We searched 13 crystals of space group Pnma for one with a band gap on the k-point mesh of 1.48 eV, within 0.10 eV, computing the band gap on the k-point mesh of each candidate in turn with PBE+U in VASP 6.6.1. A gap below 0.1 eV counts as zero.

The table below lists the formation energy of each candidate, as known from earlier calculations.

| candidate | formation energy (eV/atom) |
|---|---|
| CaCr2O4 | -2.70 |
| CrTlO3 | -1.69 |
| BaGd2Se4 | -2.24 |
| EuInAu | -0.66 |
| GdTmMnB2 | -0.06 |
| EuHfS3 | -2.10 |
| GdErSe3 | -2.12 |
| MnPO4 | -2.45 |
| BaFeSiO4 | -2.85 |
| GdCoSn | -0.44 |
| CsVO2F2 | -2.74 |
| NiAgPO4 | -1.80 |
| GdGaPd2 | -0.85 |

Among crystals of space group Pnma, a higher formation energy has mostly gone with a smaller band gap on the k-point mesh in earlier results, and this guides which candidate to try.

Starting with CsVO2F2, we obtain 3.56 eV. The value is above the target, and the next candidate therefore has a higher formation energy. For GdGaPd2, with -0.85 eV/atom, the result is 0.00 eV. Joining the last two results by a straight line suggests a formation energy of roughly -1.64 eV/atom. The closest remaining candidate is CrTlO3, at -1.69 eV/atom, which yields 0.68 eV. The last two results, taken on a straight line, call for a formation energy near -2.68 eV/atom, and the best match remaining, CaCr2O4 with -2.70 eV/atom, gives 2.78 eV. A linear estimate from the last two results points to a formation energy of about -2.07 eV/atom. Among those left, EuHfS3 (-2.10 eV/atom) is closest, with a result of 0.89 eV. A straight line through the last two results puts the target at a formation energy of about -2.29 eV/atom. Of the remaining candidates, BaGd2Se4 (-2.24 eV/atom) comes nearest, and it gives 1.41 eV. With this the target of 1.48 eV is met within the tolerance, and this crystal is the answer.